The question considered here is at which share of As replaced by Sb the lattice parameter c of Tl3AsS3 (R3m) reaches 7.3974 Å, to within 0.0200 Å. It is answered by calculations with PBE in VASP. Only the settings 0, 33.3, 66.7 and 100 % are accessible to calculation.

A first calculation at 100 % yields 7.6508 Å.

The first run used a setting at one end of the available range, and its result was too high. Only settings on one side therefore remain, and the next run uses 66.7 %, which gives 7.5487 Å.

The previous step was in the correct direction but insufficient. Continuing to 33.3 % gives 7.4093 Å.

The result is thus close enough to the target, and the search is complete after three runs.

The runs described above are listed below in the order in which they were carried out.

<table>
<tr><th>share replaced (%)</th><th>c (Å)</th></tr>
<tr><td>100</td><td>7.6508</td></tr>
<tr><td>66.7</td><td>7.5487</td></tr>
<tr><td>33.3</td><td>7.4093</td></tr>
</table>